Choosing the strain along [001] under uniaxial stress that gives CsPbBr3 (cubic perovskite) a wanted density

We want the strain along [001] under uniaxial stress at which CsPbBr3 (cubic perovskite) has a density of 4.77 g/cm³, give or take 0.01 g/cm³. To find it we run PBEsol calculations with VASP 6.6.1. Keep in mind, though, that runs are possible at -4.5, -3, -1.5 and 0 % and nowhere in between.

We start at −3 %, which gives 4.88 g/cm³.

The value so far is too high, and since stretching a crystal usually lowers its density, the next setting to try is −1.5 %, which gives 4.83 g/cm³.

The linear estimate from the last two runs is about +0.3 %. We take 0 %, as close as we can get, which gives 4.77 g/cm³.

That result is within the tolerance, and the search ends.